Control of the lattice parameter b of Al9Ru2 (P2_1/c) by pressure

Using UPET 0.3.1 with PET-OMat-S, we search for the pressure that brings the lattice parameter b of Al9Ru2 (P2_1/c) to 6.4633 Å within 0.0040 Å. The accessible settings are restricted to 0, 1.5, 3 and 6 GPa.

At 6 GPa, the result is 6.4101 Å. The value is too low. Since pressure usually shortens the lattice parameters, the next setting is 1.5 GPa, which gives 6.4653 Å. This satisfies the tolerance, and the search is complete after two runs.